This section locates the strain along [010] under uniaxial stress at which the calculated uniaxial stress of MoTe2 (P2_1/m) equals 0.4 GPa, within 0.1 GPa. All runs use rev-vdW-DF2 in VASP. Runs can be carried out only at -1, -0.5, +0.5 and +1 %, with no intermediate settings.

At +1 %, the initial calculation yields 0.9 GPa. +0.5 % is chosen next because the value is too high and more stretching needs more tensile stress. This run gives 0.4 GPa. This value falls inside the tolerance, which concludes the search.